This entry searches 10 crystals with the wurtzite structure for a lattice parameter c of 7.79 Å within 0.09 Å, calculating one candidate at a time by revPBE in Quantum ESPRESSO 7.5. The table below gives the known mean atomic mass of all candidates.

| candidate | mean atomic mass (u) |
|---|---|
| AlN | 20.49 |
| GaN | 41.87 |
| AlSb | 74.37 |
| GaP | 50.35 |
| InSb | 118.29 |
| BN | 12.41 |
| InN | 64.41 |
| ZnS | 48.72 |
| InP | 72.90 |
| SiC | 20.05 |

For crystals with the wurtzite structure, earlier results show that a larger lattice parameter c mostly comes with a higher mean atomic mass. This guides my choice among the candidates. GaP comes first and gives 6.43 Å. The value falls short of the target. Next comes AlSb, with a higher mean atomic mass of 74.37 u, and it gives 7.25 Å. Too low. I therefore pick InSb, whose mean atomic mass is higher at 118.29 u, and obtain 7.78 Å. This crystal meets the target of 7.79 Å, so the search ends here.